The question is at which biaxial strain in the (0001) plane the mean nearest-neighbour distance of Mn3CdSe4 (P3m1) comes to 2.5860 Å, within 0.0007 Å. It was answered by calculations with PBE using VASP. Only the values 0, +0.8, +1.6 and +2.4 % can be sampled in the calculations.

The search was begun at +1.6 %, where 2.5843 Å was obtained.

Because stretching a crystal usually moves its atoms apart, a value that is too low indicates on which side the next setting should lie. Accordingly, +2.4 % was tried, with a result of 2.5880 Å.

The search was concluded without success. Neighbouring settings +1.6 % and +2.4 % give results on either side of 2.5860 Å, but outside the tolerance. A linear estimate puts the target at roughly +1.97 %, while the best available result is 2.5843 Å, for +1.6 %.